Calculations with rev-vdW-DF2 in VASP are run on one candidate at a time to find which of 8 crystals of space group R-3m that contain chlorine has an elastic constant C13 of 15.38 GPa, within 0.10 GPa. The table below shows the volume per atom of every candidate, as known from earlier calculations.

| candidate | volume per atom (Å³) |
|---|---|
| NiCl2 | 19.476 |
| SnPbCl4 | 30.027 |
| FeCl2 | 20.399 |
| MgCl2 | 22.149 |
| CaCl2 | 27.305 |
| La2GeCl2 | 30.352 |
| CoCl2 | 19.937 |
| MnCl2 | 22.425 |

The choice of candidates followed a trend seen in earlier results for crystals of space group R-3m that contain chlorine, where a larger volume per atom mostly comes with a higher elastic constant C13.

The first candidate is MgCl2, which gives 8.64 GPa. The result is too low. A crystal with a larger volume per atom is chosen next, namely SnPbCl4, with 30.027 Å³, and the calculation gives 15.33 GPa. With this the search ended, since this crystal meets the target of 15.38 GPa, after two runs in total.